At which pressure does the change in volume per atom of SiGe (zinc blende) come to -3.198 %, within 0.200 %? Calculations with LDA, run in Quantum ESPRESSO, are used to answer this. Calculations are possible at 1, 2, 3 and 4 GPa and at no other setting.

First, 1 GPa is tried, giving -1.114 %. An extreme setting was used first and produced a result above the target. Only one side of the range is left to search. 2 GPa gave -2.190 %. A linear estimate from the last two runs puts the target near 2.9 GPa. The closest setting available is 3 GPa, which gives -3.206 %. With this, the target of -3.198 % is matched within the tolerance. The search ends here.

For reference, the runs are tabulated below in the order in which they were made.

```
pressure (GPa)  change in volume (%)
1                             -1.114
2                             -2.190
3                             -3.206
```